## Setting the density of MoSe2 (P6_3/mmc) by biaxial strain in the (0001) plane

Which biaxial strain in the (0001) plane gives MoSe2 (P6_3/mmc) a density of 7.434 g/cm³? A deviation of up to 0.030 g/cm³ is accepted. The density is calculated with PET-OMat-S+D3(BJ) in UPET. Only -3, -1.5, 0, +1.5 and +3 % are open to calculation.

The first run, at 0 %, gives 7.105 g/cm³. The value so far is too low. Since stretching a crystal usually lowers its density, the next setting is −1.5 %. It gives 7.262 g/cm³. Assuming a straight line through the last two runs, the target falls at about −3.1 %. The nearest setting, −3 %, gives 7.425 g/cm³. Close enough to the target of 7.434 g/cm³. The search ends after three runs.

The following table gathers the runs above in the order made.

| strain (%) | density (g/cm³) |
|---|---|
| 0 | 7.105 |
| −1.5 | 7.262 |
| −3 | 7.425 |